Target: a transverse speed of sound of 2.73 km/s for Mg2GeSnP4 (I-4), within 0.03 km/s. The setting varied is share of P replaced by As, and each run is carried out with PBEsol in the unnamed plane-wave code. The workflow supports runs at the following settings only: 0, 25, 50, 75 and 100 %.

A first calculation at 75 % returns 2.44 km/s. The result falls short of the target. To establish the direction, a further run is made at 50 %, returning 2.58 km/s.

Drawing a straight line through the two most recent points suggests about 23 %. The closest setting that can be used is 25 %, yielding 2.75 km/s. This meets the target of 2.73 km/s within the tolerance, which concludes the search.